This search targets a band gap of 1.053 eV (within 0.006 eV) for ZrPbS3 (Pnma), varying the share of Zr replaced by Hf. All runs use PBE in CP2K 2026.2. Before the calculations, the structures were relaxed using LDA. Runs can be performed at 0, 25, 50, 75 and 100 %, but not at any intermediate setting.

At 50 %, the first result is 0.961 eV.

The result falls short of the target, and with one point the direction is unclear. At 100 % we obtain 1.054 eV.

This is within the tolerance, so the search ends here after two runs.

By interpolation, the setting for exactly 1.053 eV is close to 99.5 %.